# Search of crystals that contain sulfur for a set value of band gap

Among 15 crystals that contain sulfur, one with a band gap of 2.443 eV is wanted, to within 0.090 eV. The band gap is obtained for each candidate in turn with PBEsol, using PySCF.

Known values of mean atomic mass for the candidates are as follows.

| candidate | mean atomic mass (u) |
|---|---|
| Zn2SeS (P-4m2) | 60.4 |
| In2TeS (Pmn2_1) | 97.3 |
| AgBi2S3Cl (P2_1/m) | 93.9 |
| CsK2La3S6 (C2/m) | 68.3 |
| Cd2Pb2TeSe2S (P4/mmm) | 119.6 |
| ZnAgPS4 (I-4) | 47.5 |
| Zn3CdS4 (Pm) | 54.6 |
| TaNbS5 (I4mm) | 62.0 |
| Zn2SeS (R3m) | 60.4 |
| K2S (antifluorite) | 36.8 |
| Pb4SeS3 (Pm) | 125.5 |
| EuS (rock salt) | 92.0 |
| Pb6TeSe2S3 (C2/m) | 135.4 |
| Eu2TeS (P4/mmm) | 115.9 |
| CdPbS2 (Pmn2_1) | 95.9 |

Previous work on crystals that contain sulfur shows that a higher mean atomic mass usually goes with a smaller band gap. Within crystals that contain sulfur, this serves as a guide when choosing which candidate to calculate. The first calculation, for Zn2SeS (R3m), yields 1.357 eV. The value is too low. A crystal with a lower mean atomic mass is taken next, K2S (36.8 u), and gives 2.433 eV. With 2.433 eV, K2S meets the target of 2.443 eV, after two runs.